# Finding a target minimum direct gap among crystals that contain magnesium

The search covers 13 crystals that contain magnesium. Target: a minimum direct gap of 0.902 eV, within 0.100 eV. Each run is one WC calculation in GPAW for one candidate. The structures used here come from an earlier relaxation with r2SCAN.

We already have the mean atomic mass for all candidates. They are listed here.

```
candidate   structure  mean atomic mass (u)
Mg2SiH2O5        Imm2                  15.9
MgHfIn2O6       P-3m1                  52.8
MgBrF        P6_3/mmc                  41.1
CaMg2Bi2        P-3m1                 101.3
MgPbSe2          R-3m                  97.4
Mg4Te3Se        P-4m2                  69.9
MgCd2Te3         P3m1                 105.3
MgZrO3           P4mm                  32.7
BaMg2P2        I4/mmm                  49.6
MgHgTeSe          R3m                 107.9
CsMg4P3        P4/mmm                  40.4
MgGeN2          I-42d                  31.2
Mg2ZnCdTe4         Cm                  92.1
```

For crystals that contain magnesium, a higher mean atomic mass mostly means a smaller minimum direct gap. We use this to choose the next candidate.

The first candidate is MgGeN2. Its minimum direct gap comes out at 2.663 eV.

Too high. We move to a higher mean atomic mass and pick Mg4Te3Se, whose mean atomic mass is 69.9 u. This gives 2.077 eV.

Since the result is too high, we choose a crystal with a higher mean atomic mass. This is MgPbSe2, at 97.4 u. Its result is 0.886 eV.

So this is the crystal we were looking for.